This search looks for a net spin moment per atom outside the frozen 4f shells of 1.0 μB, within 0.1 μB, among 12 crystals that contain dysprosium. Each candidate is calculated in turn, using PBE+U in VASP. The table lists the volume per atom of each candidate from earlier calculations.

```
candidate     structure  volume per atom (Å³)
GdDyAl             Pnma                  26.9
EuDyRh2As4         Immm                  20.1
BaDyFe4O7          P2_1                  14.4
Eu4DyInTl2       I4/mcm                  34.7
Eu5Dy5Ge6          Amm2                  28.2
DyVTlO4          P4/nmm                  15.0
GdDy2NbO7          Cmcm                  13.7
EuDy3Pd4Ge4        Pmmn                  20.2
DyCo3O6            Cmmm                  11.2
SrDyMn4O7            C2                  14.3
Eu4DyCd24         I-43m                  25.1
Gd2Dy2Ni13B4       Cmmm                  13.5
```

Among crystals that contain dysprosium, a larger volume per atom mostly goes with a larger net spin moment per atom outside the frozen 4f shells. Earlier results show this, and the search uses it. The first candidate is DyVTlO4. Its net spin moment per atom outside the frozen 4f shells comes out as 0.0 μB. This is too low. So a crystal with a larger volume per atom is next: EuDy3Pd4Ge4, with 20.2 Å³. It gives 0.6 μB. A straight line through the last two results points to a volume per atom of about 23.7 Å³. So Eu4DyCd24, with 25.1 Å³, is next. This gives 1.0 μB. This is the one that was looked for. The search stops after three runs.